We look among 11 crystals with the Heusler structure for one whose minimum optical phonon frequency equals 118.60 cm⁻¹ to within 3.00 cm⁻¹. Each candidate in turn receives a PBEsol calculation in Quantum ESPRESSO 7.5.

For each candidate, the bulk modulus is already known from previous calculations. The table collects these values.

```
candidate,bulk modulus (GPa)
HfGaNi2,179
PtWGe2,205
YInCu2,100
HfInPd2,165
YInAu2,107
TiAlNi2,178
YInAg2,90
VInFe2,216
YPd2Pb,112
HfAlCu2,150
LiPd2Si,159
```

For crystals with the Heusler structure, previous results indicate that bulk modulus and minimum optical phonon frequency mostly rise together, so that a higher bulk modulus points to a higher minimum optical phonon frequency. This serves as a guide in the search. The first candidate is YPd2Pb, and its minimum optical phonon frequency comes out as 66.64 cm⁻¹. Since the result falls short of the target, the next candidate has a higher bulk modulus. We take HfGaNi2 (179 GPa) and find 118.29 cm⁻¹. The crystal therefore satisfies the condition, and the search stops here.